Lattice parameter c of Li2TiGeO5 (P4/nmm) as a function of pressure

This section records a search for the pressure at which the lattice parameter c of Li2TiGeO5 (P4/nmm) equals 4.08 Å to within 0.02 Å. All runs used PBEsol in Quantum ESPRESSO. Only the settings 0, 5, 10 and 15 GPa are open to calculation here.

A first calculation at 0 GPa gives 4.43 Å. So far the value is too high. Since pressure usually shortens the lattice parameters, I moved to 10 GPa, which gives 4.12 Å.

That was the right direction, but not far enough. The next run, at 15 GPa, gives 4.02 Å. I stopped without a setting that matches. The target, 4.08 Å, falls between the results at 10 GPa and 15 GPa, which are adjacent, and neither is close enough. The nearest result belongs to 10 GPa and is 4.12 Å. Joining the two results by a straight line, I estimate that 4.08 Å would be reached at about 12.0 GPa.